Our goal is a maximum gap near the Fermi level of 1.313 eV, within 0.070 eV, among 14 antimony-doped crystals that contain arsenic. We compute the maximum gap near the Fermi level of one candidate after another with r2SCAN in VASP.

Earlier calculations give the distance to the site's neighbours of each candidate:

| candidate | crystal structure | defect | mean distance to neighbours (Å) |
|---|---|---|---|
| Al4GaInAs6 | C222 | Sb-doped, cell of 24 atoms | 2.62 |
| AlGa4As4P | R3m | Sb-doped, cell of 30 atoms | 2.58 |
| CoAsS | P2_13 | Sb-doped, cell of 24 atoms | 2.43 |
| Al2GaAs3 | P3m1 | Sb-doped, cell of 24 atoms | 2.59 |
| AlGa2As2P | Imm2 | Sb-doped, cell of 30 atoms | 2.59 |
| Al3CuAs2Se2 | P-4m2 | Sb-doped, cell of 32 atoms | 2.59 |
| Ga2AsP | P-4m2 | Sb-doped, cell of 32 atoms | 2.57 |
| AlAs | wurtzite | Sb-doped, cell of 48 atoms | 2.61 |
| InAs | zinc blende | Sb-doped, cell of 32 atoms | 2.78 |
| Al5GaAs2P4 | Cm | Sb-doped, cell of 36 atoms | 2.59 |
| ZnSiAs2 | I-42d | Sb-doped, cell of 32 atoms | 2.67 |
| In3AsP2 | Pmm2 | Sb-doped, cell of 24 atoms | 2.76 |
| LiAsF6 | R-3 | Sb-doped, cell of 32 atoms | 1.89 |
| Ga3InAs4 | P3m1 | Sb-doped, cell of 48 atoms | 2.62 |

The choice follows a trend seen in earlier results for antimony-doped crystals that contain arsenic. Those with a larger distance to the site's neighbours mostly have a smaller maximum gap near the Fermi level.

The first candidate is Sb-doped Al3CuAs2Se2. It gives 1.194 eV. The result falls short, so we pick Sb-doped Ga2AsP, whose distance to the site's neighbours is smaller at 2.57 Å. We obtain 1.283 eV. This is the crystal we are looking for, so the search stops here.